Search over biaxial strain in the (0001) plane for ScAl2GaO6 (R3). Goal: band gap 4.3 eV ± 0.1 eV. Each run uses PBEsol in SIESTA. Runs are available only at 0, +1.5, +3 and +4.5 %.

The first run, at +3 %, gives 3.6 eV. The value is too low, and one run does not show the direction. A second run at 0 % gives 4.3 eV. The target is 4.3 eV, and this result is within tolerance. The search ends after two runs.